The question for ZnSi2GeN4 (I-4) is at which pressure its volume per atom reaches 10.834 Å³, within 0.020 Å³. We answer it with PBEsol calculations in VASP. The calculations can only be run at the following settings: 0, 1.5, 3 and 6 GPa.

The search begins at 0 GPa, where the value is 11.197 Å³. Our current result is too high. We know from physics that pressure lowers the volume per atom. This points to 3 GPa as the next setting, and the calculation gives 11.011 Å³. The linear estimate from the last two runs is about 5.9 GPa. The nearest available setting is 6 GPa, and there the value is 10.839 Å³. This agrees with the target within the tolerance, which concludes the search.